I am searching for the biaxial strain in the (10-10) plane that brings the density of SnGeSiC (R3m) to 4.923 g/cm³, within 0.010 g/cm³. Each run is a PBE calculation in VASP 6.6.1. The settings open to me are -2.4, -1.2, 0, +1.2 and +2.4 %, and nothing else.

I started at 0 % and got 5.067 g/cm³. So far the result is too high. I know that stretching a crystal usually lowers its density, so the next setting to try was +1.2 %. It gave 4.991 g/cm³. Drawing a straight line through the last two points puts the target near +2.3 %. At +2.4 %, the nearest available, the result is 4.920 g/cm³. This is within tolerance, so the search ends after three runs.